A target maximum gap near the Fermi level among point defects in crystals that contain silicon

Which of 16 point defects in crystals that contain silicon has a maximum gap near the Fermi level of 0.95 eV, within 0.10 eV? We answer this one candidate at a time. Each calculation uses r2SCAN in VASP. The table gives the distance to the site's neighbours for each candidate. These values come from earlier calculations.

```
candidate,crystal structure,defect,mean distance to neighbours (Å)
Si2GeN4,P2_1/m,"O-doped, cell of 28 atoms",1.8140
Si3Ge5,P3m1,5% Al,2.4337
Sr3SiO,Pnma,"S-doped, cell of 40 atoms",2.8111
Si3N4,P6_3/m,"Cr-doped, cell of 28 atoms",1.8377
Si4SnC5,P3m1,"B-doped, cell of 40 atoms",1.8132
Si7Ge,P3m1,"Sb-doped, cell of 32 atoms",2.5585
VCoSi,half-Heusler,25% Pd,2.4532
Si3Ge5Sn2,Cm,"Sb-doped, cell of 30 atoms",2.6627
Si3Ge,P2_1/m,12.5% P,2.3830
MgZnSiO4,Cm,"B-doped, cell of 28 atoms",1.6366
SiC2N4,Pn-3m,"Ge-doped, cell of 56 atoms",1.6216
SiO2,P3_121,"B-doped, cell of 27 atoms",1.4632
SiS2,I-42d,"Mn-doped, cell of 24 atoms",2.2158
HfSiC2,P3m1,"P-doped, cell of 32 atoms",2.1563
Mg2Si,antifluorite,"Bi-doped, cell of 48 atoms",2.9355
Si13Ge3,R3m,"As-doped, cell of 32 atoms",2.4450
```

Earlier results for point defects in crystals that contain silicon show a pattern. Those with a larger distance to the site's neighbours mostly have a smaller maximum gap near the Fermi level. This guides the choice.

The first calculation is for Sb-doped Si7Ge. It yields 0.47 eV. The value falls short of the target. We pick a smaller distance to the site's neighbours. Si3Ge5 with 5% Al has 2.4337 Å and yields 0.37 eV. This result of Si3Ge5 with 5% Al runs against the guide. So the distance to the site's neighbours is not the only thing that counts. We go on with the search. Since we fell short, the next candidate is Mn-doped SiS2, whose distance to the site's neighbours is smaller at 2.2158 Å. It comes out at 0.91 eV. This matches the target of 0.95 eV. The crystal sought is found after three runs.